# Finding the share of Zr replaced by Ti that gives ZrZnN2 (P3m1) a chosen maximum zone-centre vibration frequency

The goal here is to find the share of Zr replaced by Ti at which ZrZnN2 (P3m1) has a maximum zone-centre vibration frequency of 682 cm⁻¹, within 1 cm⁻¹. We answer this with PBEsol, using the unnamed code. The set of allowed settings is limited to 0, 33.3, 66.7 and 100 %.

As a starting point, we take 100 %. The result is 699 cm⁻¹.

The first run used a setting at one end of the range, and its value came out too high. Only settings on one side remain, so the next run uses 33.3 %. It gives 682 cm⁻¹. This meets the tolerance, and the search finishes.